## Matching a required maximum zone-centre phonon frequency without LO shift among crystals with the rock-salt structure

Which of 12 crystals with the rock-salt structure has a maximum zone-centre phonon frequency without LO shift of 64.5 cm⁻¹, within 10.0 cm⁻¹? The maximum zone-centre phonon frequency without LO shift is calculated with PBE in VASP 6.6.1 for one candidate at a time.

Previous calculations provide the bulk modulus for all candidates.

| candidate | bulk modulus (GPa) |
|---|---|
| InTe | 40 |
| SiC | 243 |
| CdTe | 47 |
| TlI | 14 |
| CuO | 178 |
| LiCl | 32 |
| PbBi | 39 |
| LiBr | 26 |
| TbN | 143 |
| LiF | 69 |
| MgSe | 61 |
| TiAs | 116 |

Previous results for crystals with the rock-salt structure show bulk modulus and maximum zone-centre phonon frequency without LO shift rising mostly together, those with a higher bulk modulus having a higher maximum zone-centre phonon frequency without LO shift. This guides the selection.

The first candidate is SiC, whose maximum zone-centre phonon frequency without LO shift comes out as 387.6 cm⁻¹. Too high a result calls for a lower bulk modulus. The choice falls on CdTe, whose bulk modulus is 47 GPa, and it gives 67.2 cm⁻¹. The value matches 64.5 cm⁻¹ within the tolerance, so this is the crystal sought.